This section describes how I searched 11 crystals that contain germanium for a Fermi velocity of 10.12 ×10⁵ m/s (within 0.30 ×10⁵ m/s), computing the Fermi velocity for each candidate in turn with r2SCAN in GPAW. For reference, the candidates and their mean nearest-neighbour distance, known from earlier calculations, are:

```
candidate  structure  mean nearest-neighbour distance (Å)
VGe2Sb           R3m                               2.5894
Mg2AgGe        F-43m                               2.9142
SiGe2         I4/mmm                               2.6881
Mg2AuGe        F-43m                               2.8908
TiGe        P6_3/mmc                               2.5170
Mg2CuGe        F-43m                               2.8089
Li2AuGe        F-43m                               2.6831
MoGe2         I4/mmm                               2.6644
Ag2AuGe        F-43m                               2.8441
NbCrGe          P3m1                               2.5393
GeC        rock salt                               2.1733
```

Earlier results for crystals that contain germanium show that those with a larger mean nearest-neighbour distance mostly have a higher Fermi velocity. I used this to guide the choice of the next candidate.

1. For the first candidate, Mg2CuGe, the calculation gives 9.41 ×10⁵ m/s.
2. To raise the result, I turned to Ag2AuGe, which has a larger mean nearest-neighbour distance of 2.8441 Å. Its result is 10.25 ×10⁵ m/s.

The search therefore ends here, with this crystal as the one sought.